Crystals of two elements: picking a crystal by its density

Find one of 11 crystals of two elements whose density is 6.183 g/cm³, within 0.400 g/cm³. You compute the candidates one after another using MACE-MPA-0 in MACE. For each candidate you already know the mean atomic mass, as listed here.

```
candidate  structure  mean atomic mass (u)
PdBi       NiAs type                157.70
SiSn3           Fmm2                 96.05
WB              Cmcm                 97.33
AgPd            P3m1                107.15
HgS           P6_3mc                116.33
TiO             C2/m                 31.93
PtMo3          Pm-3n                120.73
AlCu          P4/mmm                 45.26
VIr           P4/mmm                121.58
CdO              R3m                 64.20
Si5Ge3          Cmm2                 44.79
```

Past results for crystals of two elements guide the search. In these crystals a higher mean atomic mass mostly means a higher density. You start with VIr, which gives 14.609 g/cm³. That is too high, so the next candidate has a lower mean atomic mass: Si5Ge3, with 44.79 u. It gives 3.482 g/cm³. Joining the last two results by a straight line, you expect the target at a mean atomic mass of about 63.43 u. You pick CdO, at 64.20 u, and get 6.250 g/cm³. That matches the target of 6.183 g/cm³, and the search ends after three runs.